Among 9 crystals that contain silicon, the one with an effective hole mass of 1.85 mₑ is to be found, to within 0.06 mₑ. The candidates are calculated one at a time in VASP with r2SCAN+rVV10. The crystal structures used here had been relaxed beforehand with a different method, PBE.

For each candidate, the band gap has been calculated before. The values are as follows.

```json
[
  {"candidate": "Mg2SiGeO6 (R3)", "band gap (eV)": 5.1},
  {"candidate": "Na2AlGaSi4O12 (C2)", "band gap (eV)": 5.3},
  {"candidate": "SiGeSn2S8 (C2)", "band gap (eV)": 2.0},
  {"candidate": "SiGe2SnS8 (C2)", "band gap (eV)": 2.0},
  {"candidate": "TiSi3C4 (P3m1)", "band gap (eV)": 1.2},
  {"candidate": "SiGe3O8 (P3)", "band gap (eV)": 3.9},
  {"candidate": "CdSi2SnO7 (C2)", "band gap (eV)": 3.1},
  {"candidate": "SiGeSn2O8 (Pm)", "band gap (eV)": 1.8},
  {"candidate": "Si3GeO8 (P3)", "band gap (eV)": 5.0}
]
```

From earlier results it is known that, for crystals that contain silicon, the effective hole mass is mostly larger when the band gap is larger. This rule, which is limited to crystals that contain silicon, is followed here. The search is started with TiSi3C4. Its effective hole mass comes out as 0.69 mₑ. The value is too low. The next candidate is therefore CdSi2SnO7, whose band gap of 3.1 eV is larger, and 1.83 mₑ is found for it. This result lies within the tolerance, and the search among the crystals is stopped here after two runs.